The band gap is to be calculated with PBE in SIESTA, one crystal at a time, until one of 13 crystals that contain indium is found with a value of 1.8 eV, within 0.1 eV. The mean nearest-neighbour distance of each candidate is known from earlier calculations and is listed in the table below.

```
candidate   structure  mean nearest-neighbour distance (Å)
GaIn2BSb4         R3m                                 2.61
NaInSi2O6        C2/c                                 1.76
InGaZnO4         Imma                                 2.06
In5AsN4          Imm2                                 2.25
Y2InN3           Immm                                 2.42
GaIn2Sb2As       P3m1                                 2.69
GaInP2          P-4m2                                 2.48
ScAlInN3         P2_1                                 1.99
K2InAuCl6       Fm-3m                                 2.82
LuScIn2N4          Cm                                 2.31
InAgAu2Sn2       Immm                                 2.91
ScAlInN3         Imm2                                 2.15
Cs2LiInI6      P4/mmm                                 3.15
```

A guide for the search comes from earlier results for crystals that contain indium. Within this group, a larger mean nearest-neighbour distance mostly goes with a smaller band gap.

1. The first candidate is In5AsN4, with a band gap of 0.0 eV.
2. The result lies below the target, which points to a smaller mean nearest-neighbour distance. The next candidate is NaInSi2O6, with 1.76 Å, and it gives 3.3 eV.
3. The straight line through the two latest results reaches the target at a mean nearest-neighbour distance near 1.98 Å, so ScAlInN3 (P2_1), at 1.99 Å the nearest remaining choice, is calculated next. It gives 2.4 eV.
4. From the last two points, a straight line suggests a mean nearest-neighbour distance of about 2.14 Å. Among those left, ScAlInN3 (Imm2) is closest at 2.15 Å. Its result is 1.7 eV.

With this the search is complete. This crystal meets the target of 1.8 eV within the tolerance.